The question is at which share of Fe replaced by Pd the net spin moment per atom of FeCoNi (P3m1) reaches 0.937 μB, within 0.030 μB. I answered it with PBE calculations in FLEUR MaX-R8.1. The crystal structures were relaxed with PBEsol beforehand, and these calculations use those geometries. Calculations can only be done at 0, 33.3, 66.7 and 100 %.

The first run, at 33.3 %, gives 1.385 μB. The result lies above the target, so a second point is needed to find the direction. At 0 % the value is 1.561 μB. The last change went in the wrong direction, so the next run is at 100 % on the other side. That gives 0.931 μB. That result is within the tolerance of the target, which ends the search.